We seek the number of layers at which the minimum direct gap of InS (P6_3/mmc) reaches 1.063 eV within 0.040 eV, using calculations with PBE+D3(BJ) in Quantum ESPRESSO. Runs exist for 1, 2, 3 and 4 layers and for no other setting.

Starting at 1 layer, the result is 1.951 eV. The value from the first run, made at an extreme setting, exceeds the target. The search therefore moves to the settings on one side, starting with 3 layers, which gives 1.192 eV.

Right direction, but not far enough. The next run, at 4 layers, gives 1.063 eV. The target of 1.063 eV is thus met within tolerance, after three runs.

All runs described above are listed below in the order in which they were performed.

| layers | minimum direct gap (eV) |
|---|---|
| 1 | 1.951 |
| 3 | 1.192 |
| 4 | 1.063 |